Tuning Ga4In4Se7S (P3m1) to a target in-plane stress by way of the biaxial strain in the (0001) plane

For Ga4In4Se7S (P3m1), the biaxial strain in the (0001) plane is varied until the in-plane stress is -0.73 GPa within 0.10 GPa. Each run is a SevenNet-l3i5+D3(BJ) calculation in SevenNet 0.13.0. We can run at -1.5, -0.75, +0.75 and +1.5 %, nothing in between.

First run at +1.5 % gives 1.28 GPa. Current result too high, and more stretching needs more tensile stress, so the search moves to -0.75 %. Result: -0.68 GPa. Target reached within the tolerance after two runs, so no further runs are needed.